For NaCoO2 (R-3m), the biaxial strain in the (0001) plane giving a density of 5.298 g/cm³ within 0.007 g/cm³ is located with LDA calculations in CP2K. Runs are restricted to -0.5, 0, +0.5 and +1 %, and no other settings can be used.

At -0.5 %, a value of 5.354 g/cm³ is obtained.

It is known that stretching a crystal usually lowers its density. With the current value too high, 0 % was therefore chosen next, and 5.319 g/cm³ was obtained.

A linear estimate from the last two runs puts the target near +0.30 %. At +0.5 %, the closest setting available, 5.285 g/cm³ is obtained.

No setting meets the target. The target of 5.298 g/cm³ lies between the results for the neighbouring settings 0 % and +0.5 %, but neither result is within the tolerance. The closest is +0.5 %, with 5.285 g/cm³. A straight-line interpolation between the two reaches the target at about +0.31 %.